Finding the pressure at which TiMoCN (R3m) reaches a wanted density

Using UPET with PET-MAD-S 1.6, we search for the pressure at which the density of TiMoCN (R3m) equals 7.191 g/cm³, allowing 0.010 g/cm³. Runs can be performed at 0, 3, 6 and 9 GPa, but not at any intermediate setting.

A first run at 0 GPa gives 7.037 g/cm³. Because pressure raises the density, a value that is too low points toward 6 GPa. That run gives 7.186 g/cm³. The result falls within the tolerance, and no further runs are needed.